This entry searches 11 crystals of space group P-6 for a band gap of 4.17 eV. A deviation of 0.20 eV is accepted. Each candidate is calculated in turn with PBEsol in ABINIT. The table below lists one value per candidate. That value is the mean nearest-neighbour distance, taken from earlier calculations.

```
candidate    mean nearest-neighbour distance (Å)
Hf3Si3N8                                    1.83
Zr3Si3N8                                    1.83
TaNbMoP3                                    2.48
LuYH6O6                                     1.17
TaVMoP3                                     2.42
YInH6O6                                     1.17
YScH6O6                                     1.16
LaYH6O6                                     1.19
TaWMoP3                                     2.46
Si3Sn3N8                                    1.82
Na3Sc3Ga2N6                                 2.01
```

This search draws on earlier results for crystals of space group P-6. In those, the band gap was mostly smaller when the mean nearest-neighbour distance was larger. The next candidate is chosen accordingly.

1. The calculation for TaVMoP3 comes first. Its band gap is 0.00 eV.
2. The target is higher. Hence YScH6O6 is tried, whose mean nearest-neighbour distance is smaller at 1.16 Å. Its value is 4.10 eV.

With this result the search is complete after two runs. This crystal is the answer.